Search for a target ionisation energy among films that contain arsenic

Calculations with PBE0@PBE in GPAW are used to find, among 12 films that contain arsenic, one whose ionisation energy equals 6.0 eV within 0.1 eV. One candidate is calculated at a time. The geometries used here were obtained from an earlier relaxation with r2SCAN. The table below lists, for each candidate, the band gap obtained in earlier calculations.

```
candidate          crystal structure    film  band gap (eV)
Al2SbAs(11-20)                   R3m  10.5 Å           1.77
In2AsP(11-20)                   P3m1   4.2 Å           3.25
Al2GaSb2As(010)                 Imm2  19.1 Å           1.77
Ga3As2P(100)                   I-4m2   4.0 Å           3.08
Al2GaAs3(11-20)                 P3m1   4.0 Å           3.25
AlAs(110)                zinc blende   8.0 Å           2.49
B3Sb2As(100)                    Imm2   7.2 Å           1.74
BaAgAs(11-20)               P6_3/mmc   9.0 Å           1.57
GaB2As3(100)                    Imm2   7.2 Å           1.88
GaAs(11-20)                 wurtzite   6.1 Å           2.19
Al2GaInSbAs3(010)                 Cm   8.3 Å           2.31
Al2BAsP2(100)                   Imm2   7.3 Å           2.41
```

In earlier results for films that contain arsenic, the ionisation energy was mostly higher when the band gap was larger. This tendency is used to select among the candidates. The first calculation, for BaAgAs(11-20), yields 4.1 eV. Too low, so the search moves to a larger band gap. In2AsP(11-20), with 3.25 eV, gives 6.2 eV. A straight line through the last two results puts the target at a band gap of about 3.09 eV. Of the remaining candidates, Ga3As2P(100) comes nearest (3.08 eV) and gives 6.0 eV. As the result falls within the tolerance, this crystal is the one the search was for.